# Finding the biaxial strain in the (111) plane that gives Mg3ZnTe4 (P-43m) a target density

At which biaxial strain in the (111) plane does the density of Mg3ZnTe4 (P-43m) come to 4.071 g/cm³, within 0.010 g/cm³? To answer this, PBE calculations are run in ABINIT 10.8.3 at several settings. The set of settings for which runs can be carried out is fixed to -2, -1, 0, +1 and +2 %.

The search starts at 0 %, where the result is 4.049 g/cm³. So far the value is too low. It is known that stretching a crystal usually lowers its density, and this points to -1 % as the next setting. The run there returns 4.101 g/cm³. Since -1 % and 0 % are neighbours among the available settings and their results bracket 4.071 g/cm³ without either being within the tolerance, no setting satisfies the search. The best available is 0 %, at 4.049 g/cm³. Linear interpolation gives about -0.4 % for the target.